Matching a target density across crystals of space group Fm-3m that contain oxygen

Which of 13 crystals of space group Fm-3m that contain oxygen has a density of 6.7 g/cm³, within 0.1 g/cm³? We calculate the density one candidate at a time with PBEsol in the unnamed plane-wave code. For each candidate we already know the mean atomic mass, as listed below.

```
candidate,mean atomic mass (u)
Sr2HfTiO6,50
Sr2HfPbO6,66
Ba2YSbO6,58
MgPb2TeO6,66
SrMgTi2O6,30
K2NbRuO6,37
MgSn2TeO6,49
ZrHfCd2O6,59
BaSrGe2O6,47
Y6Al2O,67
MgGe2TeO6,39
Sr2ZrSnO6,48
Ba2LaSbO6,63
```

Earlier results for crystals of space group Fm-3m that contain oxygen suggest a rule of thumb. If the mean atomic mass is higher, the density is mostly higher as well, and this steers the search.

For MgPb2TeO6, the first candidate, we get 8.7 g/cm³. We need a lower result, so we take BaSrGe2O6, with a lower mean atomic mass of 47 u. The calculation gives 6.7 g/cm³. BaSrGe2O6 gives 6.7 g/cm³ and so meets the target of 6.7 g/cm³.